The task is to locate the strain along [100] under uniaxial stress for which the density of states near the Fermi level of TiAg (P4/nmm) equals 0.447 states/eV per atom, with a tolerance of 0.004 states/eV per atom. All runs use PBEsol in VASP 6.6.1. Calculations are available only at -1.5, -0.75, 0, +0.75 and +1.5 %, so the question can be answered only for these settings.

The first run, at 0 %, gives 0.465 states/eV per atom. A second run at -0.75 % serves to find the direction, as the first value is too high. This run yields 0.488 states/eV per atom. A linear estimate based on the last two results gives about +0.59 %. At +0.75 %, the nearest available setting, the value is 0.445 states/eV per atom. In total three runs were needed, as this result falls within the tolerance.